### A hunt through crystals of space group R3m that contain sulfur for a given band gap

Which of 8 crystals of space group R3m that contain sulfur has a band gap of 0.94 eV, within 0.02 eV? We calculate the band gap of one candidate at a time with HSE06 in VASP 6.6.1. We take the structures as relaxed with r2SCAN+D3(BJ) and do not relax them again.

The following table gives the known mean atomic mass of each candidate.

```
candidate  mean atomic mass (u)
ZnIn2S4                   60.47
WMo3Se4S4                 76.32
MoTeS                     85.20
GaInSeS                   73.89
Sb2TeSeS                  96.43
In2SeS                    85.17
Bi4Te3S3                 131.49
MoSeS                     68.99
```

For crystals of space group R3m that contain sulfur, earlier results link the two properties in opposite directions: where the mean atomic mass is higher, the band gap is mostly smaller. That pattern steers the search.

1. We begin with GaInSeS, which gives 1.56 eV.
2. That is too high, so we pick a crystal with a higher mean atomic mass: Bi4Te3S3, with 131.49 u. It gives 0.72 eV.
3. The result falls short. The next candidate, Sb2TeSeS, has a lower mean atomic mass of 96.43 u and yields 0.95 eV.

That matches the target of 0.94 eV, and the search ends after three runs.